This search looks for the biaxial strain in the (0001) plane that gives ZnHgSeS (R3m) a volume per atom of 23.5 Å³, with a tolerance of 0.1 Å³. All runs use PBEsol in the unnamed plane-wave code. The available settings are limited to -1, 0, +1 and +2 %.

The first run, at 0 %, gives 23.8 Å³.

It is known that stretching a crystal usually gives it more volume. The value so far being too high, -1 % was chosen next and gave 23.5 Å³. The value is close enough to the target, so no further run is needed. The search took two runs.